**Tuning the density of BaSrHf2O6 (P4/mmm) by strain along [110] under uniaxial stress**

This section finds, by PBEsol calculations in SIESTA 5.4.2, the strain along [110] under uniaxial stress at which the density of BaSrHf2O6 (P4/mmm) comes within 0.006 g/cm³ of 8.050 g/cm³. Calculations are available only at -1, 0, +1 and +2 %.

An initial calculation at 0 % gives 8.011 g/cm³. The result is too low. The next setting, -1 %, was taken on the side indicated by the fact that stretching a crystal usually lowers its density. It gave 8.049 g/cm³. This meets the target within the tolerance. No further runs were made.